## Screening point defects in crystals that contain copper for a target change in volume per atom

To find a crystal among 11 point defects in crystals that contain copper whose change in volume per atom equals 1.134 % within 0.200 %, we calculated the change in volume per atom candidate by candidate using vdW-DF-cx in SIESTA. The table below lists the distance to the site's neighbours of each candidate, as known from earlier calculations.

```
candidate   crystal structure                      defect  mean distance to neighbours (Å)
ScGaCu2O4               P-3m1  Ti-doped, cell of 32 atoms                            2.051
Li4CuAgBi2                R3m                    12.5% Sn                            2.986
SrCu2Sb2               P4/nmm                    12.5% Bi                            2.769
CdCu2SnO4                C2/m                      25% Zn                            1.901
Co3Cu                   P-6m2                    16.7% Ni                            2.454
ZnCu                CsCl type                      25% Fe                            2.513
GaCuI4                   C2/m                      25% Si                            2.905
ZnCuO2                    R3m                      25% In                            2.087
Cu5Au2Pd               P4/mmm                      25% Hg                            2.674
InCuAgPt                 Pmmm                      25% Zn                            2.837
Cu                        fcc                    12.5% Ag                            2.579
```

Earlier results for point defects in crystals that contain copper show that those with a larger distance to the site's neighbours mostly have a smaller change in volume per atom, and this trend guided the choice among the candidates.

1. The first candidate, Cu with 12.5% Ag, gives a change in volume per atom of 6.154 %.
2. This is above the target, so we turned to a crystal with a larger distance to the site's neighbours, namely Li4CuAgBi2 with 12.5% Sn (2.986 Å), which gives −1.587 %.
3. A straight line through the last two results puts the target at a distance to the site's neighbours of about 2.843 Å. Of the candidates left, InCuAgPt with 25% Zn comes nearest, with 2.837 Å. It gives 0.238 %.
4. A straight line through the last two results puts the target at a distance to the site's neighbours of about 2.764 Å. Of those left, SrCu2Sb2 with 12.5% Bi comes nearest (2.769 Å), and it gives 1.207 %.

This result, 1.207 % for SrCu2Sb2 with 12.5% Bi, meets the target of 1.134 % after four runs.